Sought: which of 16 crystals of space group R-3m has a mean nearest-neighbour distance of 2.520 Å, within 0.010 Å. The mean nearest-neighbour distance is calculated with EAM in LAMMPS 22 Jul 2025, one candidate at a time.

The candidates, with their known mean atomic mass:

```
candidate  mean atomic mass (u)
FeCu4                     62.01
CoNi2Cu2                  60.68
FeNi4Au2                  97.79
Ta2Mo3                   129.95
Fe4Ni3                    57.07
Co2Ag3                    88.30
AuPt                     196.03
FeMo3                     85.92
Fe4Co                     56.46
Co5Ag2                    72.92
Al3Ni                     34.91
CoAu                     127.95
Ni3Pd                     70.62
NiCu4                     62.58
Fe2Co3Ni3                 58.07
W2Mo5                    121.06
```

Previous results for crystals of space group R-3m indicate that a higher mean atomic mass mostly comes with a larger mean nearest-neighbour distance. Candidates were chosen with this in mind. For W2Mo5, taken first, the mean nearest-neighbour distance is 2.725 Å. To bring the result down, Fe4Co is calculated next, with a lower mean atomic mass of 56.46 u. It gives 2.463 Å. From a straight line through the two latest results, a mean atomic mass of about 70.51 u is expected to meet the target. Ni3Pd, with 70.62 u, is nearest among the remaining ones. Result: 2.510 Å. The target of 2.520 Å is met by this crystal. The search is complete after three runs.